The goal is the pressure at which TaCuAg2Te4 (P-42m) has a band gap of 1.74 eV, to within 0.02 eV. Each run uses r2SCANh in the unnamed code. The available settings are 0, 1.5, 3 and 6 GPa. No others can be computed.

A first calculation at 0 GPa gives 1.90 eV.
The value from the first run is too high. That run used an extreme setting, so every remaining setting lies on one side. We try 3 GPa next and get 1.73 eV.
Close enough to the target of 1.74 eV. The search ends after two runs.